The goal is to find the biaxial strain in the (100) plane that gives WMo (Cmmm) a volume per atom of 15.62 Å³, within 0.02 Å³. Calculations with LDA in SIESTA are used for this. We were limited to runs at 0, +0.8, +1.6 and +2.4 %.

The first calculation is at 0 %. The result is 15.32 Å³. So far the result is too low. Since stretching a crystal usually gives it more volume, the next setting should be +1.6 %. The run with +1.6 % gives 15.62 Å³. The target of 15.62 Å³ is met within the tolerance. The search took two runs.